Which of 12 crystals of space group P-6m2 that contain palladium reaches a maximum atomic spin moment of 2.046 μB? A deviation of up to 0.200 μB is accepted. The candidates are calculated one after the other, using PBEsol in VASP.

The volume per atom of each candidate is known from earlier calculations. The values are listed below.

| candidate | volume per atom (Å³) |
|---|---|
| Mn3Pd | 11.533 |
| FeCo2Pd | 11.824 |
| DyFePd4 | 16.969 |
| EuAl9NiPd | 17.771 |
| Co2Pd | 11.994 |
| Ni2Pd | 12.040 |
| CoPd | 12.675 |
| Ni3Pd | 11.664 |
| Co3Pd | 11.590 |
| CoNiPd2 | 12.745 |
| VPd4Ge | 14.463 |
| Mn2CoPdGe2 | 12.950 |

Earlier results cover crystals of space group P-6m2 that contain palladium. Within this group, the maximum atomic spin moment is mostly larger when the volume per atom is larger. This trend guides the next choice.

The first candidate is Mn2CoPdGe2. Its maximum atomic spin moment comes out as 2.851 μB.

The last result is too high. A crystal with a smaller volume per atom is next. This is Co2Pd, with a volume per atom of 11.994 Å³. It gives 1.891 μB.

Its value meets the target of 2.046 μB within the tolerance. The search stops with this crystal.